This part searches for a value of the share of O replaced by S that brings the lattice parameter a of MgO (rock salt) to 5.2000 Å. Results within 0.0500 Å count as a match. The method is PBE, and the program is VASP 6.6.1. The calculations can only be done at 0, 25, 50 and 100 %.

A first run is made at 25 %. It gives 4.5733 Å.

This is too low. One result is not enough to tell which way to change the setting. I therefore tried 100 %, which gives 5.2229 Å. This is within the tolerance. The search is complete.